# Finding the biaxial strain in the (0001) plane that gives SnSeS (P-3m1) the wanted band gap

For SnSeS (P-3m1), we search for the biaxial strain in the (0001) plane that gives a band gap of 0.606 eV, within 0.006 eV. Each run uses PBE+D3(BJ) in GPAW. We can run the calculations only at 0, +0.5, +1 and +1.5 %.

The first run, at 0 %, gives 0.729 eV. We begin at the edge of the range and get a value that is too high. This leaves one direction open, so we continue with +0.5 % and obtain 0.692 eV. A straight line through the last two runs reaches the target at about +1.66 %. The nearest available setting is +1.5 %, which gives 0.607 eV. This lies within the tolerance, so the search stops here after three runs.